The task is to find, among 12 sheets that contain tin, a crystal whose density of states near the Fermi level is 0.15 states/eV per atom to within 0.01 states/eV per atom. Candidates are computed one by one with r2SCAN+D3(BJ) in VASP. The mean nearest-neighbour distance of each candidate is known from earlier calculations and is listed below.

| candidate | form | mean nearest-neighbour distance (Å) |
|---|---|---|
| TaSnSeS3 | 2 layers | 2.49 |
| CuSnO2 | single layer | 2.00 |
| ZrSnSe4 | single layer | 2.69 |
| CdSnTeSe | 3 layers | 2.76 |
| VSnSe4 | 2 layers | 2.55 |
| HfSnTe2S2 | single layer | 2.66 |
| TiSnTe2Se2 | 2 layers | 2.66 |
| TiTaSnS6 | single layer | 2.43 |
| NbSnS4 | single layer | 2.50 |
| TaSnS4 | 2 layers | 2.48 |
| TiSnSe3S | single layer | 2.53 |
| HfSnSe4 | single layer | 2.68 |

In earlier results for sheets that contain tin, candidates with a larger mean nearest-neighbour distance have mostly had a lower density of states near the Fermi level, which points the search in a useful direction.

For the first candidate, CuSnO2, the calculation gives 0.22 states/eV per atom. That is too high, so next we take a crystal with a larger mean nearest-neighbour distance: TiTaSnS6, whose mean nearest-neighbour distance is 2.43 Å. It gives 0.19 states/eV per atom. Too high. The next candidate, TaSnSeS3, has a larger mean nearest-neighbour distance (2.49 Å) and gives 0.39 states/eV per atom. The result for TaSnSeS3 runs against the guide and away from the target, which shows that the mean nearest-neighbour distance alone does not settle the matter. The search continues. To bring the value down, we pick CdSnTeSe, whose mean nearest-neighbour distance of 2.76 Å is larger. This yields 0.12 states/eV per atom. A linear estimate based on the last two results suggests a mean nearest-neighbour distance of about 2.73 Å. We therefore calculate ZrSnSe4, whose mean nearest-neighbour distance of 2.69 Å is the nearest remaining, and find 0.14 states/eV per atom. Since the result lies within the tolerance, this is the crystal sought and no further candidates need checking.